Out of 9 crystals of space group P3m1 that contain antimony, the aim was to find one with a c-axis Drude plasma energy of 5.090 eV, allowing 0.100 eV. Candidates were calculated one after another with r2SCAN in the unnamed plane-wave code.

Before the search, we gathered the volume per atom of each candidate from earlier calculations:

\begin{tabular}{lr}
\hline
candidate & volume per atom (Å³) \\
\hline
InAu2SnSb & 24.46 \\
InAgAu2Sb & 22.54 \\
Ag2AuSb & 19.95 \\
InAu2PdSb & 21.70 \\
CuPdSnSb & 19.62 \\
Ga2SbAsN2 & 17.22 \\
CuPd2Sb & 16.97 \\
AuPdSnSb & 21.78 \\
NiAuSnSb & 19.90 \\
\hline
\end{tabular}

The choice was guided by earlier results for crystals of space group P3m1 that contain antimony: among them, a larger volume per atom mostly came with a higher c-axis Drude plasma energy.

The first candidate was InAu2SnSb, whose c-axis Drude plasma energy came out as 7.616 eV.

The last value exceeded the target, so AuPdSnSb, with its smaller volume per atom of 21.78 Å³, was calculated next, giving 5.537 eV.

From the last two results, a linear estimate gave a volume per atom of about 21.20 Å³. Of those not yet calculated, InAu2PdSb was nearest at 21.70 Å³. It gave 4.696 eV.

After three runs, the search was stopped. The results gathered and the guiding rule placed the volume per atom of the wanted crystal between 21.70 Å³ and 21.78 Å³, but no remaining candidate had a value there. Of the crystals computed, InAu2PdSb came closest, with 4.696 eV.